At what strain along [001] under uniaxial stress does InP (zinc blende) reach a volume per atom of 25.39 Å³, within 0.01 Å³? I worked it out with PBEsol calculations in GPAW 26.7.0. The only settings I can do runs at are 0, +0.8, +1.6 and +2.4 %.

I started at 0 % and got 25.28 Å³. At this point the value is too low. Since stretching a crystal usually gives it more volume, I moved to +1.6 %, which gave 25.39 Å³. Since this is within the tolerance, I ended the search here.